### Locating a chosen band gap among crystals of space group R3m

Among 12 crystals of space group R3m, we seek one with a band gap of 1.11 eV within 0.09 eV. The calculations use WC as implemented in FLEUR, one candidate at a time. We used structures relaxed previously with PBEsol. Each candidate is listed with its known mean atomic mass.

| candidate | mean atomic mass (u) |
|---|---|
| InAgSO | 67.7 |
| PbTiO3 | 60.6 |
| TiMoN2 | 43.0 |
| YGaN2 | 46.7 |
| KTiSe2 | 61.2 |
| ZnCdSeS | 72.2 |
| SiC | 20.0 |
| CaMgSO | 28.1 |
| BaMgSO | 52.4 |
| SrMgSO | 40.0 |
| BiAs | 142.0 |
| GaInP2 | 61.6 |

Earlier results for crystals of space group R3m show that a higher mean atomic mass mostly goes with a smaller band gap. This trend guides the choice of candidates. We start with BiAs, which gives 0.00 eV. The value lies below the target, so we move to a lower mean atomic mass. ZnCdSeS has 72.2 u and gives 1.03 eV. With this result inside the tolerance, the search identifies this crystal and stops.